At which biaxial strain in the (111) plane does the in-plane stress of Ni2SiO4 (spinel) reach −8.79 GPa, within 0.80 GPa? This is answered here by calculations with PBEsol in VASP. For reference, the available settings are -2.4, -1.2, +1.2 and +2.4 %, and no others.

Starting at −1.2 %, the calculation gives −4.11 GPa. The current value is too high. From physics, more stretching needs more tensile stress, so the search steps to −2.4 %. This gives −8.39 GPa. This lies within the tolerance, so the search ends after two runs.